**P (Pm-3m): setting lattice parameter a by pressure**

Target for P (Pm-3m): lattice parameter a of 2.396 Å, tolerance 0.003 Å. The setting varied is pressure. Calculations use LDA in Quantum ESPRESSO. The grid of settings is fixed at 0, 2.5, 5 and 10 GPa, so every run has to use one of these.

Run 1: 0 GPa, result 2.413 Å.

Current result: too high. Because pressure usually shortens the lattice parameters, 2.5 GPa is the setting to try next. The run gives 2.396 Å.

Close enough to the target of 2.396 Å. Search finished.